Among 11 crystals that contain sulfur, we look for one with a minimum direct gap of 1.162 eV within 0.080 eV. The minimum direct gap is calculated for one candidate at a time with HSE06@PBE in GPAW 26.7.0. Structure relaxation had been done separately with PBEsol. The mean atomic mass of each candidate is already known and is listed below.

```
candidate	structure	mean atomic mass (u)
NaInTeS	I2_12_12_1	74
Cd4TeSeS2	Cm	90
In2CdS4	I-4	67
CdSnSeS	R3m	86
K2S3	Pnma	35
RbAg2PS4	I-42m	58
Cd3HgS4	Pm	83
ZnSO4	I-4	27
Mg2ZnCdS4	Cm	44
MgHg2S3	Pmn2_1	87
CdSiCS	P3m1	46
```

For crystals that contain sulfur, earlier results link the mean atomic mass to the minimum direct gap. Those with a higher mean atomic mass mostly have a smaller minimum direct gap. The search makes use of this trend.

For CdSiCS, the first candidate, the minimum direct gap is 1.755 eV.

This result is too high, so the next candidate should have a higher mean atomic mass. It is RbAg2PS4, with a mean atomic mass of 58 u, and gives 2.778 eV.

Against expectation, the result for RbAg2PS4 is further from the target. The mean atomic mass gives only a rough guide. Since the value is too high, Cd3HgS4 is taken next for its higher mean atomic mass of 83 u. The result is 1.663 eV.

The value lies above the target. The next choice is Cd4TeSeS2, with a higher mean atomic mass of 90 u. It gives 1.215 eV.

This crystal is the one that was sought. Its value matches the target of 1.162 eV within the tolerance.